Search for the pressure at which Ga2In4Sb3As3 (Amm2) reaches a target lattice parameter c

Runs with PET-MAD-S 1.6 in UPET determine at which pressure the lattice parameter c of Ga2In4Sb3As3 (Amm2) comes to 6.04 Å, within 0.02 Å. No settings other than 0, 1.5, 3, 4.5 and 6 GPa are available for runs.

A first run at 0 GPa yields 6.39 Å.

So far the result is too high, and because pressure usually shortens the lattice parameters, the search moves to 1.5 GPa: 6.29 Å.

The change was in the right direction but insufficient, so 3 GPa is next: 6.21 Å.

A straight line through the last two runs reaches the target at about 6.2 GPa. The nearest available setting, 6 GPa, gives 6.05 Å.

That is close enough to the target, so the search stops here.